## Screening of crystals that contain nickel by Debye temperature

Sought: a crystal among 17 crystals that contain nickel whose Debye temperature is 241.3 K, within 7.0 K. The Debye temperature is obtained with EAM in LAMMPS, for one candidate at a time.

The following table gives the known mean atomic mass of each candidate.

```
candidate     structure  mean atomic mass (u)
CoNi2Pt            P2/m                 92.85
Al7Co2Ni2Cu4       P3m1                 45.22
CoNi6Pt          P4/mmm                 75.77
Fe2Ni4PdPt         Amm2                 81.00
Fe2CoNi4Pd       P4/mmm                 63.98
Ta8Ni3Pt         I4_122                151.56
CoNi2Cu            Pmm2                 59.97
FeNiPdPt           Pmm2                104.01
Fe3Co2Ni6Pd          Pm                 62.00
Co2Ni3Cu3          P4mm                 60.57
NiAg9             P-6m2                102.95
NiAg3            P4/mmm                 95.58
Fe2NiPt          P4/mmm                 91.37
Co10NiAg           P3m1                 62.99
FeNi2Pt            Imma                 92.08
FeCoNi2           P-3m1                 58.04
FeNi2Pd2Pt           C2                 96.86
```

The choice was guided by earlier results for crystals that contain nickel, in which the Debye temperature is mostly lower where the mean atomic mass is higher.

The calculation for the first candidate, FeCoNi2, yields 406.4 K. A crystal with a higher mean atomic mass is required, as the last value is too high. FeNiPdPt, whose mean atomic mass is 104.01 u, yields 290.3 K. The last value lies above the target. Moving to a higher mean atomic mass, Ta8Ni3Pt (151.56 u) is calculated, and 242.0 K is obtained. The target 241.3 K is thereby met, so this crystal was taken as the one looked for.